**Screening of crystals of space group P-4m2 by elastic constant C11**

The question addressed was which of 9 crystals of space group P-4m2 would have an elastic constant C11 of 242 GPa with a tolerance of 8 GPa. Calculations with PET-OMat-S in UPET were performed on one candidate at a time. For each candidate, the volume per atom obtained in earlier calculations is listed in the table that follows.

```
candidate,volume per atom (Å³)
RbTiCuN2,16.97
AlInAs2,26.37
KCuWN2,17.00
SiGeSn2,29.01
MnCo2Ni4Pd,11.60
Ca2SnPb3Sb2,29.35
B2SbP,14.80
LiAgSnSb2,28.44
NbSiC2,12.49
```

Earlier work on crystals of space group P-4m2 had shown a general tendency for a larger volume per atom to accompany a lower elastic constant C11, and the search followed this tendency.

1. For KCuWN2, the first candidate, the calculated elastic constant C11 was 51 GPa.
2. Being too low, the result led to the choice of NbSiC2, a crystal with a smaller volume per atom of 12.49 Å³, which yielded 296 GPa.
3. A straight line through the last two results put the target at a volume per atom of about 13.48 Å³. Of the candidates left, B2SbP came nearest, at 14.80 Å³, and it gave 259 GPa.
4. By a linear estimate from the two latest results, the target corresponds to a volume per atom of about 15.86 Å³. The closest remaining candidate, RbTiCuN2 at 16.97 Å³, yielded 169 GPa.

After four runs, the search was closed without a result. The rule that guided it, applied to the values already obtained, called for a volume per atom between 14.80 Å³ and 16.97 Å³. No candidate that remained untried fell within these bounds, and the nearest value found was 259 GPa, for B2SbP.